**Setting the lattice parameter a of W (bcc) by varying the share of W replaced by Fe**

Using PBE in GPAW, we search for the share of W replaced by Fe at which the lattice parameter a of W (bcc) equals 2.925 Å, give or take 0.020 Å. Calculations are available only at 0, 25, 50, 75 and 100 %, so the answer has to be one of these settings.

Starting at 0 %, we find 3.183 Å. The first run used a setting at the end of the available range, and its result was too high. Only settings on one side therefore remain, and the next to try is 50 %, which gives 3.016 Å. A straight line through the last two runs reaches the target at about 77 %. The nearest available setting is 75 %, which gives 2.930 Å. This lies within the tolerance, so 2.925 Å counts as reached after three runs in total.